This entry follows a search among 13 films that contain aluminium for an electron affinity of 4.35 eV, to within 0.07 eV. Each candidate was calculated in turn with HSE06 in the unnamed code. Structures were relaxed with r2SCAN first, and the properties were then calculated on those fixed structures with a different method. Previous calculations already provide the band gap for all candidates. They are collected in the table.

```
candidate           crystal structure    film  band gap (eV)
Al2CuAsSe2(100)                 I-4m2   7.9 Å          0.809
AlGaIn3Sb5(11-20)                 R3m   9.0 Å          1.295
AlGa4As5(11-20)                   R3m   8.0 Å          1.677
LaAlO3(11-20)                    R-3c  10.7 Å          5.195
BaAlGeF(101)                   P4/nmm   3.9 Å          1.301
AlP(10-10)                   wurtzite   6.7 Å          2.603
Al3InBAs5(11-20)                  R3m   3.9 Å          2.145
AlGa2In2Sb5(11-20)                R3m   6.8 Å          0.639
AlGa2InSb4(11-20)                 R3m  11.0 Å          1.080
AlN(110)                  zinc blende  18.6 Å          4.046
GaAlN2(11-20)                     R3m   6.3 Å          3.225
AlInP2(11-20)                     R3m   8.0 Å          2.110
Al3GaP2N2(11-20)                 P3m1   8.7 Å          1.876
```

For films that contain aluminium, previous calculations suggest a simple rule: where the band gap is larger, the electron affinity is mostly smaller. The next candidate is picked accordingly. First in line is AlInP2(11-20). Its electron affinity is 3.84 eV. Too low, so we looked for a smaller band gap. The choice is AlGaIn3Sb5(11-20), whose band gap is 1.295 eV, and the result is 3.69 eV. Here AlGaIn3Sb5(11-20) moved the result away from the target, against expectation from the rule of thumb. The band gap alone does not settle it, and we go on. Since the value is too low, the next candidate should have a smaller band gap. That is AlGa2In2Sb5(11-20), at 0.639 eV, and it yields 4.37 eV. The search is finished: this is the crystal that was sought, found after three runs.